The aim is a lattice parameter c of 11.116 Å for In3Sb2P (P3m1), within 0.008 Å, and the setting to vary is the share of Sb replaced by Ge. Each run is a SevenNet-l3i5 calculation in SevenNet. I can only run the calculation at 0, 5.56, 12.5 and 25 %, so I will restrict the search to these settings.

Starting at 25 %, I find 11.097 Å. My first run used a setting at one end of the range, and the value came out too low. That leaves settings on one side only, so I try 12.5 % next, which gives 11.138 Å. No available setting works here. The target of 11.116 Å falls between the results of the neighbours 12.5 % and 25 %, and neither is within the tolerance. The closest is 25 % at 11.097 Å. Interpolating linearly, I would expect the target at roughly 19.2 %.